The question here is at which biaxial strain in the (0001) plane the band gap of Ge3Sn3N8 (R3) reaches 0.53 eV, to within 0.02 eV. We answer it with PBE calculations in VASP. Any answer must be taken from the settings that can actually be run, which are -0.8, 0, +0.8 and +1.6 %.

We start at 0 %, which gives 0.46 eV. Too low, then, and with one run there is no telling which direction helps. A run at +0.8 % follows and yields 0.31 eV. Since the last step took the result further from the target, we go the other way to −0.8 %. The result is 0.54 eV. That is within the tolerance, and the search is complete. Between the runs, the value would be exactly 0.53 eV at about −0.700 %, by interpolation.

All of the runs above are collected in the following table, in the order in which they were made.

| strain (%) | band gap (eV) |
|---|---|
| 0 | 0.46 |
| 0.8 | 0.31 |
| −0.8 | 0.54 |